Screening crystals of space group P2/m that contain sulfur by density

This search covers 12 crystals of space group P2/m that contain sulfur. The goal is a density of 4.82 g/cm³, within 0.10 g/cm³. Each candidate is calculated in turn with r2SCAN+D3(BJ) in VASP. The table below gives the known mean atomic mass of every candidate.

```
candidate  mean atomic mass (u)
GeSeS                      61.2
HfSnTe2S2                 102.8
Zr3TaS8                    59.3
TiSeS                      53.0
PtSnSe2S2                  89.3
ZrHfTi2S8                  51.8
NbPtS4                     69.4
W2SeS3                     90.5
ZrPtS4                     69.1
TiPtS4                     61.9
Hf3TiS8                    70.0
HfTaTe2S2                 113.1
```

Earlier results for crystals of space group P2/m that contain sulfur show a trend. Those with a higher mean atomic mass mostly have a higher density. This trend guides the choice of candidates. The first crystal tried is PtSnSe2S2, with a density of 6.58 g/cm³. The last result is too high. A lower mean atomic mass should help, so GeSeS (61.2 u) is calculated. It gives 4.77 g/cm³. The result is within the tolerance of the target. This crystal is the answer, found after two runs.